For Ba2TiSnO6 (P4/mmm), the aim is to find the strain along [110] under uniaxial stress at which the volume per atom comes to 13.69 Å³, within 0.02 Å³, using r2SCAN calculations in VASP 6.6.1. Within this work, runs are possible at 0, +1.5, +3 and +4.5 % and at no other settings.

First, 0 % is tried, giving 13.47 Å³.

It is known that stretching a crystal usually gives it more volume. With the present value too low, the next run therefore uses +3 %, which yields 13.70 Å³.

The tolerance is satisfied at this point, which concludes the search.